The share of Ge replaced by Sn is sought at which the mean nearest-neighbour distance of Ge (diamond) reaches 2.54 Å, within 0.02 Å. This is answered by calculations with r2SCAN+rVV10 in VASP. Runs are possible only at 0, 37.5, 50, 75 and 100 %.

The search is started at 50 %. The result is 2.65 Å. This is too high. From one run, the direction is not known. So a second run is made at 100 %. It gives 2.83 Å.

A straight line through the last two runs reaches the target at about 19 %. The nearest available setting is 37.5 %. It gives 2.55 Å. This lies within the tolerance of the target. The search is finished after three runs.